Our goal is a crystal with an elastic constant C11 of 423 GPa, within 30 GPa, chosen from 11 crystals of the WC type. The calculations use MACE-MPA-0 in MACE, and we run them for one candidate at a time.

Before we begin, it helps to look at the formation energy of each candidate. The values come from earlier calculations and are shown below.

```
candidate  formation energy (eV/atom)
TaCu                            0.284
ErLu                            0.001
CuIr                            0.100
TaN                            -1.098
CrC                             0.054
NiPd                            0.090
TmSc                            0.026
WN                             -0.259
MoP                            -0.669
WC                             -0.120
NbN                            -1.087
```

Among crystals of the WC type, a higher formation energy mostly goes together with a lower elastic constant C11, as earlier results show. This gives us a useful hint for choosing the next candidate. The first candidate is TmSc. Its elastic constant C11 comes out as 80 GPa. Too low, so next comes MoP with a lower formation energy of -0.669 eV/atom, giving 410 GPa. That is within the tolerance, which means we have found the crystal we wanted.